To find the strain along [001] under uniaxial stress that gives Ca2TiSiO6 (Fm-3m) a volume per atom of 10.524 Å³ (within 0.005 Å³), we ran a series of rigid-ion Morse calculations in LAMMPS. For this question, the choice is limited to -1.2, 0, +1.2 and +2.4 %, since those are the only settings at which runs are possible.

A first calculation at 0 % returns 10.485 Å³. At this point the result is too low. It is known that stretching a crystal usually gives it more volume. Following that, the next run uses +1.2 %, and the value there is 10.521 Å³. That meets the target within the tolerance, which ends the search after two runs.